Here is the question. At which share of Sn replaced by Si does the mean nearest-neighbour distance of GeSn (Pmma) reach 2.4279 Å, within 0.0100 Å? We answer it with SevenNet-l3i5 calculations in SevenNet. The catch is that runs exist for 0, 25, 50, 75 and 100 % and for nothing in between.

The first run is at 25 %. It gives 2.5237 Å. That is too high. One run does not tell us which way to go, so we try 75 %. It gives 2.4273 Å. This is close enough to 2.4279 Å. We are done, after two runs.